We seek, among 13 crystals that contain zirconium, a crystal whose mean nearest-neighbour distance is 2.3954 Å, to within 0.0300 Å. Candidates are calculated one after another with PET-OMAD-S in UPET. We know the mean atomic mass of all candidates beforehand. It is given in the table.

```
candidate      structure  mean atomic mass (u)
Zr2TiN3           I4/mmm                 45.39
Zr2Hf5C7          I4/mmm                 82.78
ZrSi3C4             P3m1                 27.94
Zr8CN7             Fm-3m                 52.49
Zr2HfWSi4             Pm                 82.14
ZrHf2Si2SnO12         C2                 45.28
ZrGeO4             I-4m2                 37.98
ZrMoSiGe          P4/mmm                 71.97
ZrHfSi2SeS          P4mm                 72.82
Zr3AlC2         P6_3/mmc                 54.11
ZrTaSi2             Pmmm                 82.09
Zr3HfNi4Sn4        P-43m                 96.81
Zr3HfWC5             R3m                 69.61
```

Earlier results for crystals that contain zirconium show that those with a higher mean atomic mass mostly have a larger mean nearest-neighbour distance. This trend guides the choice of the next candidate. Starting with ZrHf2Si2SnO12, we obtain 1.7620 Å. The next candidate, Zr2HfWSi4, has a higher mean atomic mass of 82.14 u, since the last result was too low. It gives 2.5591 Å. The last two results define a straight line. It reaches the target at a mean atomic mass of roughly 74.57 u, so ZrHfSi2SeS, at 72.82 u, is next. Its value is 2.6218 Å. The result for ZrHfSi2SeS moved away from the target, against the rule of thumb. The mean atomic mass is evidently not all that counts. The search continues. Since the value is too high, the next candidate should have a lower mean atomic mass. For Zr3AlC2 (54.11 u), the result is 2.3969 Å. This value is close enough to the target of 2.3954 Å. The search among the crystals ends here.